Among 13 crystals of four elements, a crystal is sought whose effective hole mass equals 0.359 mₑ, within 0.060 mₑ. Each candidate is calculated in turn with PBE in VASP 6.6.1. Known from earlier calculations, the minimum direct gap of the candidates is as follows.

\begin{tabular}{lrr}
\hline
candidate & structure & minimum direct gap (eV) \\
\hline
K2NaNb3S9 & P3m1 & 0.7 \\
Al6Sb3AsP2 & Cm & 0.4 \\
SrZrAl2O6 & P-3m1 & 2.4 \\
AlIn3As2P2 & Pmm2 & 0.4 \\
Al3Ga2BP6 & P3m1 & 0.6 \\
NaScSn2O6 & I-42m & 1.6 \\
Al2Ga4As3P3 & P-4m2 & 1.2 \\
YAl2InO6 & R32 & 2.2 \\
BaSrSO & R3m & 2.5 \\
TaNbAl2O8 & C2/m & 1.6 \\
Ca6SbAsN2 & Fm-3m & 0.6 \\
Ge2Sn2Te3S & Cm & 0.5 \\
Zr2HfSiO8 & I-4 & 4.2 \\
\hline
\end{tabular}

Earlier results for crystals of four elements show that those with a larger minimum direct gap mostly have a larger effective hole mass, and this guides the choice.

Calculation begins with K2NaNb3S9, which gives 0.686 mₑ. A smaller minimum direct gap is needed after this high result, and Al6Sb3AsP2, at 0.4 eV, is calculated next, giving 0.210 mₑ. Joining the last two results by a straight line gives a minimum direct gap of roughly 0.5 eV for the target. With a minimum direct gap of 0.5 eV, Ge2Sn2Te3S is the closest of those left, and its result is 0.131 mₑ. The result for Ge2Sn2Te3S moved away from the target, against the rule of thumb, so the minimum direct gap is not all that determines the outcome. The search continues. Because the last result is too low, Al3Ga2BP6 is chosen next for its larger minimum direct gap, 0.6 eV. It yields 0.326 mₑ. Since its value falls within the tolerance, this crystal is the one sought.